# Crystals of space group Pmmm with a target formation energy: a computational search

The aim is to find, among 11 crystals of space group Pmmm, a crystal whose formation energy equals -1.97 eV/atom to within 0.10 eV/atom. Candidates are evaluated successively by r2SCAN+rVV10 calculations with the unnamed plane-wave code.

The following table gives the mean nearest-neighbour distance of the candidates, taken from previous calculations.

```
candidate     mean nearest-neighbour distance (Å)
ZrHfSn2O8                                   2.069
Hf3NbN4                                     2.220
Ti2CdPb                                     2.945
CuPd2Sn                                     2.732
Sc3AlN4                                     2.160
ZrHfGe2O8                                   1.958
Ni5Cu4Pd3Sn4                                2.652
NiCu2Pd3Sn2                                 2.687
ZrHf3N4                                     2.250
ZrHfSi2O8                                   1.888
CoCuAgSn                                    2.635
```

The choice of the next candidate is informed by earlier results for crystals of space group Pmmm, in which the formation energy tends to be higher where the mean nearest-neighbour distance is larger.

We begin with CoCuAgSn, for which the formation energy comes out as 0.25 eV/atom. The result being too high, the search proceeds to ZrHfGe2O8, whose mean nearest-neighbour distance of 1.958 Å is smaller. It returns -2.70 eV/atom. A linear estimate places the target at a mean nearest-neighbour distance of about 2.126 Å. Among the candidates still available, Sc3AlN4 (2.160 Å) lies nearest and returns -1.99 eV/atom. Its result meets the target of -1.97 eV/atom, so this is the crystal that was looked for.